Question: which of 12 crystals that contain lanthanum has a bulk modulus of 22 GPa, within 2 GPa? The bulk modulus is calculated one candidate at a time with PET-OMAD-S in UPET.

The table lists the formation energy of each candidate, taken from earlier calculations.

| candidate | structure | formation energy (eV/atom) |
|---|---|---|
| LaMg3 | Fm-3m | -0.0760 |
| La2Be3P4 | P-6m2 | -0.6271 |
| La3YSe4 | Pm-3m | -1.8515 |
| La2Hg3Pt3 | Amm2 | -0.6857 |
| LaTl3 | Cu3Au type | -0.3379 |
| La2ZnAgSb4 | P-4m2 | -0.7083 |
| BaLaSi4 | P2/m | -0.4891 |
| La4SeS3 | Pm-3m | -2.0071 |
| CaLaSn6 | P4/mmm | -0.5197 |
| SrLa3 | Cu3Au type | 0.1487 |
| LaPdPb2 | P4/mmm | -0.4487 |
| LaY4Mg5 | P4/mmm | -0.1057 |

For crystals that contain lanthanum, earlier results link formation energy and bulk modulus: where the formation energy is higher, the bulk modulus is mostly lower. This sets the order of the search. First candidate: LaY4Mg5, bulk modulus 39 GPa. To bring the value down, SrLa3 is chosen for its higher formation energy (0.1487 eV/atom). Result: 21 GPa. The result is close enough to 22 GPa, and the search ends with this crystal.